### Finding a target effective hole mass among crystals with the wurtzite structure

Target: an effective hole mass of 0.242 mₑ, within 0.030 mₑ, among 10 crystals with the wurtzite structure. Calculations are LDA in Quantum ESPRESSO 7.5, one candidate per run. From earlier calculations I already have the band gap of each candidate:

| candidate | band gap (eV) |
|---|---|
| CdSe | 0.4 |
| BN | 5.0 |
| MgTe | 2.4 |
| BeO | 8.1 |
| MgO | 3.5 |
| GaN | 2.1 |
| ZnO | 0.8 |
| AlSb | 1.0 |
| MgSe | 2.5 |
| ZnSe | 1.3 |

Earlier results for crystals with the wurtzite structure show that those with a larger band gap mostly have a larger effective hole mass. I use this to choose the next candidate. For MgTe, the first candidate, the result is 0.434 mₑ. Above target. Next candidate: AlSb, band gap 1.0 eV, which is smaller. It gives 0.214 mₑ. This is within tolerance, so the search ends here after two runs.